# The volume per atom of BAs (zinc blende) as a function of biaxial strain in the plane normal to [111]

At what biaxial strain in the plane normal to [111] does the volume per atom of BAs (zinc blende) reach 13.23 Å³ within 0.05 Å³? Runs with PBEsol in the unnamed code settle this. Calculations are available only at -4.42, -1.32, -0.28 and 0 %, so the answer must be chosen from these settings.

At 0 %, the starting point, the result is 13.55 Å³. Because stretching a crystal usually gives it more volume, a value that is too high calls for a move to -1.32 %. That setting gives 13.24 Å³. This agrees with the target of 13.23 Å³ within the tolerance, so the search ends after two runs.